Search over the share of In replaced by B for a target Poisson's ratio of InAs (zinc blende)

The share of In replaced by B at which the Poisson's ratio of InAs (zinc blende) reaches 0.23, within 0.01, is sought by calculations with PBEsol in Quantum ESPRESSO. No settings other than 0, 25, 50, 75 and 100 % were considered in the runs.

At 100 %, the first run yields 0.15. Since the value at the extreme setting was already too low, the search is limited to the settings on one side. 75 % is tried next and gives 0.24. This result lies within the tolerance, so no further runs are made. For exactly 0.23, interpolation between the runs suggests a setting of about 77.8 %.